### The density of states near the Fermi level of crystals that contain tantalum: a search for a target value

Which crystal should we pick? The candidates are 15 crystals that contain tantalum. The goal is a density of states near the Fermi level of 0.899 states/eV per atom, within 0.020 states/eV per atom. We compute the density of states near the Fermi level of each candidate separately, with PBE in CP2K. We already know the mean atomic mass for every candidate. Here it is:

| candidate | structure | mean atomic mass (u) |
|---|---|---|
| HfTa3Si3Ge | Pm | 109.78 |
| TaNb2P3 | P-6m2 | 76.61 |
| TaWSi2Ge2 | C2 | 94.37 |
| ZrTaSi2 | R-3m | 82.09 |
| Ta3Te5Se | Cm | 139.98 |
| ZrTaN2 | P4/mmm | 75.05 |
| BaSrTa2O6 | Fm-3m | 68.28 |
| Ta2MoSi6 | Immm | 69.60 |
| Ta2CuPt | P4/mmm | 155.13 |
| ZrTaSi4 | F222 | 64.09 |
| TiTaSiGe | Pmn2_1 | 82.38 |
| TaAlSiC | R3m | 62.01 |
| TaNb3N4 | P-6m2 | 64.46 |
| TaNbSiC | Pmm2 | 78.49 |
| TaNbP2 | Pmma | 83.95 |

In earlier results for crystals that contain tantalum, mean atomic mass and density of states near the Fermi level mostly rise together. So we pick candidates by their mean atomic mass.

We start with ZrTaSi4. The result is 0.228 states/eV per atom.

Since the value is too low, a crystal with a higher mean atomic mass is chosen next. This is Ta2CuPt, with 155.13 u, and it gives 0.897 states/eV per atom.

That is our crystal. In total we made two runs.